Here the pressure is varied until the density of CrReS6 (P4/m) comes to 5.34 g/cm³, allowing 0.03 g/cm³ either way. Each run is a PET-OMAD-S calculation in UPET. Of all the settings one might want, only 0, 5, 10 and 20 GPa can actually be computed.

A first run at 0 GPa comes out at 4.72 g/cm³.
So far the result is too low, and because pressure raises the density, the search moves to 10 GPa. That run gives 5.08 g/cm³.
A linear estimate based on the last two runs suggests 17.2 GPa. The closest setting is 20 GPa, and the calculation there gives 5.36 g/cm³.
That falls within the tolerance around the target, which ends the search.